We used VASP 6.6.1 with PBE to work out which biaxial strain in the (010) plane gave TaGaO4 (Cmc2_1) a band gap of 2.343 eV, allowing 0.010 eV either way. Only the settings -2, -1, 0, +1 and +2 % are admissible for the calculations.

We started at +2 % and got 2.500 eV.
That first run, at the outermost setting, gave a value that was too high. Nothing lay past it, so we went the other way to 0 %, and the result was 2.404 eV.
A straight line through the last two runs reached the target at about -1.3 %. The nearest setting available was -1 %, and it gave 2.344 eV.
That met the target. At -1 % we had 2.344 eV, close enough to 2.343 eV, after three runs.